This section describes a search: at which share of Al replaced by In does the density of states near the Fermi level of ScAl3 (Cu3Au type) come to 0.335 states/eV per atom, within 0.007 states/eV per atom? The calculations were done with PBE, using GPAW 26.7.0. The choice is limited to 0, 33.3, 66.7, 83.3 and 100 %. Runs at other settings are not possible.

We start at 33.3 % and obtain 0.379 states/eV per atom. The result lies above the target, but a single run says nothing about the direction. A second run at 0 % gives 0.339 states/eV per atom. That is close enough to the target of 0.335 states/eV per atom, and the search stops after two runs.